Which of 10 crystals that contain zirconium has a band gap of 1.788 eV, to within 0.100 eV? We calculate the band gap with HSE06@PBE in GPAW, one candidate at a time. Before these calculations, the structures were relaxed with a different method, PBE+D3(BJ).

We start from the mean atomic mass of the candidates, known in advance and given in the following table.

```
candidate,structure,mean atomic mass (u)
Zr2Hf3Se10,P-3m1,100.5
SrZrI2O2,P4mm,77.4
ZrHfBr2Cl6,P1,64.2
ZrHfSnSe6,P3m1,95.8
ZrBrN,Pmmn,61.7
ZrSO,P-4m2,46.4
ZrHfS4,C2/m,66.3
ZrHfBr7Cl,P1,86.4
Zr3HfSe6S2,Pm,82.5
ZrPtSe4,P2/c,100.4
```

Earlier results for crystals that contain zirconium show that those with a higher mean atomic mass mostly have a smaller band gap. We use this to guide the choice.

We begin with ZrHfBr7Cl, for which the calculation gives 4.217 eV. Too high, then, and so the next candidate should have a higher mean atomic mass. We take ZrPtSe4 (100.4 u) and find 0.837 eV. Joining the last two results by a straight line, we expect the target at a mean atomic mass near 96.5 u. The closest remaining candidate is ZrHfSnSe6 (95.8 u), which gives 0.961 eV. The search stops here without finding the crystal. The rule we followed, together with what we have computed, points to a mean atomic mass between 86.4 u and 95.8 u, but no candidate left to try has a value there. Of the crystals examined, ZrHfSnSe6 came nearest, with 0.961 eV.